# HfN (rock salt): finding the pressure that gives a wanted Fermi velocity

We looked for the pressure at which the Fermi velocity of HfN (rock salt) comes to 10.92 ×10⁵ m/s, allowing a tolerance of 0.01 ×10⁵ m/s. Each run used PBE in VASP. Calculations are available only at the following settings: 0, 1.5, 3 and 6 GPa.

The search begins at 3 GPa, which gives 10.82 ×10⁵ m/s. Too low so far, and one point is not enough to choose a direction. The second run, at 1.5 GPa, gives 10.77 ×10⁵ m/s. From the last two runs, a linear estimate places the target at about 6.0 GPa. At 6 GPa, the closest available setting, the result is 10.93 ×10⁵ m/s. This is within the tolerance of the target, so the search stops here after three runs.